Matching a target formation energy within crystals that contain strontium

A crystal is sought among 16 crystals that contain strontium whose formation energy lies within 0.100 eV/atom of -3.001 eV/atom. The candidates are calculated in turn with PBEsol, run in VASP. The table below gives the volume per atom of every candidate, taken from earlier calculations.

| candidate | structure | volume per atom (Å³) |
|---|---|---|
| SrYPb6 | Fm-3m | 28.8 |
| SrAl2C2 | P-3m1 | 14.0 |
| SrGeSn | P-6m2 | 28.5 |
| Sr2ZrTiO6 | P4mm | 13.1 |
| SrSnNCl | R3m | 22.1 |
| SrZrSnPbO6 | I-4 | 13.6 |
| SrCaRu2O6 | Imm2 | 11.6 |
| SrHfO3 | cubic perovskite | 13.7 |
| Sr2CeWS6 | P4/mmm | 24.4 |
| SrZrPt2Bi2 | R3m | 25.2 |
| Sr6TiO8 | Fm-3m | 16.6 |
| SrCuO2 | P4/mmm | 13.0 |
| SrCaZr2O6 | I-42m | 13.4 |
| SrCaZrSnO6 | P4mm | 13.7 |
| SrTiAl2O6 | I-42m | 9.9 |
| Sr2AlCdHg4 | R-3m | 24.4 |

Earlier results for crystals that contain strontium show that those with a larger volume per atom mostly have a higher formation energy. This guides the choice of candidates. For SrAl2C2, chosen first, the result is -0.133 eV/atom. A candidate with a smaller volume per atom should bring the value down. The next one is SrTiAl2O6, whose volume per atom is 9.9 Å³, and it gives -2.935 eV/atom. Its result lies within the tolerance, so this is the crystal that was looked for.